I looked for the strain along [1-100] under uniaxial stress at which Ge7Pb (P3m1) has a volume per atom of 26.603 Å³, allowing 0.030 Å³ either way, using PBE in GPAW 26.7.0. Please keep in mind that the runs are restricted to 0, +1.2, +2.4 and +3.6 %.

The first run, at 0 %, gave 26.059 Å³.

With the result too low, I relied on the fact that stretching a crystal usually gives it more volume. That points towards +2.4 %, which gave 26.405 Å³.

A linear estimate based on the last two runs gives about +3.8 %, so I took the nearest available setting, +3.6 %. It gave 26.588 Å³.

As this is within the tolerance, no further runs were needed. The search took three runs in total.